Out of 11 films that contain zinc we seek one whose surface energy is 1.267 J/m² to within 0.040 J/m², computing the surface energy for one candidate at a time with r2SCAN in VASP.

The table below summarises the mean nearest-neighbour distance for each candidate, taken from earlier calculations.

\begin{tabular}{lrrr}
\hline
candidate & crystal structure & film & mean nearest-neighbour distance (Å) \\
\hline
CdZnS2(110) & I-42d & 4.0 Å & 2.3061 \\
ZnAlAsSe(11-20) & R3m & 8.0 Å & 2.4040 \\
Na4ZnCdS4(001) & I222 & 16.3 Å & 2.5492 \\
InGaZnO4(11-20) & R3m & 8.3 Å & 1.9463 \\
ZnSn2O3(100) & C2/m & 13.3 Å & 2.0663 \\
Zn2BeS3(11-20) & P3m1 & 5.5 Å & 2.1606 \\
ZnBeHgTe3(010) & Cm & 6.4 Å & 2.5147 \\
ZnHgS2(11-20) & R3m & 4.0 Å & 2.3130 \\
Zn5HgTe6(010) & Cm & 13.0 Å & 2.6301 \\
ZnSiN2(11-20) & P3m1 & 9.1 Å & 1.7584 \\
ZnHg2Te3(010) & Imm2 & 6.9 Å & 2.7027 \\
\hline
\end{tabular}

Among films that contain zinc, a larger mean nearest-neighbour distance has mostly gone together with a lower surface energy in earlier results. The search uses this as a guide. CdZnS2(110) is calculated first, and its surface energy is 0.415 J/m². Since the value is too low, the next crystal should have a smaller mean nearest-neighbour distance. The choice is InGaZnO4(11-20), at 1.9463 Å, and it yields 1.255 J/m². This value satisfies the tolerance, and the search among the crystals stops with this one.